This search asks which of 13 films that contain strontium reaches an ionisation energy of 2.512 eV, within 0.200 eV. We use r2SCAN in the unnamed plane-wave code and calculate one candidate at a time.

For each candidate, the band gap is known from previous calculations. These values are collected here.

| candidate | crystal structure | film | band gap (eV) |
|---|---|---|---|
| BaSrBiCl(110) | P4/mmm | 9.9 Å | 0.75 |
| Sr2Au2AsP(11-20) | P-6m2 | 4.4 Å | 0.93 |
| SrSnS3(010) | Pnma | 7.7 Å | 1.65 |
| Sr2ScBiO6(11-20) | R-3 | 8.7 Å | 1.51 |
| Sr2ZnCu2S2O2(100) | I4/mmm | 4.0 Å | 0.38 |
| SrS3(100) | Aea2 | 16.9 Å | 1.37 |
| Sr3SiO(001) | Pnma | 3.5 Å | 0.27 |
| SrTiO3(100) | I4/mcm | 11.1 Å | 2.92 |
| SrBiIO2(100) | Cmcm | 5.9 Å | 3.14 |
| SrZrO2(11-20) | R3m | 5.4 Å | 0.19 |
| SrCaTe2(110) | P4/mmm | 16.2 Å | 2.17 |
| Sr2SO3(100) | – | 10 Å, S at the surface | 2.20 |
| SrCu2O3(100) | Pmmn | 8.0 Å | 0.15 |

Earlier results for films that contain strontium show that those with a larger band gap mostly have a higher ionisation energy. We used this to guide our choice of candidates.

We begin the search with SrBiIO2(100) and obtain an ionisation energy of 6.562 eV.

That is too high. The next candidate should have a smaller band gap, so we choose Sr3SiO(001), with 0.27 eV, and obtain 2.519 eV.

With this result the crystal meets the requirement, and the search stops.